**Search over biaxial strain in the (100) plane for the target density of Sr3Ni2O5 (Immm)**

This search looks for the biaxial strain in the (100) plane at which the density of Sr3Ni2O5 (Immm) comes to 5.28 g/cm³, within 0.02 g/cm³, using PET-OMat-S in UPET. Only the settings -2.4, -1.2, 0, +1.2 and +2.4 % are available for runs.

Starting at +2.4 %, the calculation gives 5.18 g/cm³.

Because stretching a crystal usually lowers its density, a result that is too low points to 0 % as the next setting. That run gives 5.37 g/cm³.

A straight line through the last two runs reaches the target at about +1.1 %. The nearest available setting is +1.2 %, which gives 5.27 g/cm³.

This value falls within the tolerance, and the search concludes.